Calculations with PBEsol in VASP were run to find the pressure that brought the density of SmTi2AlN (P4/mmm) to 5.88 g/cm³ within 0.01 g/cm³. Only the settings 0, 1.5, 3 and 4.5 GPa were available for runs.

The search started at 0 GPa, which gave 5.81 g/cm³.

Because pressure raises the density, and because the value so far was too low, the search continued with 1.5 GPa. This run gave 5.88 g/cm³.

This was within the tolerance, and the search ended after two runs.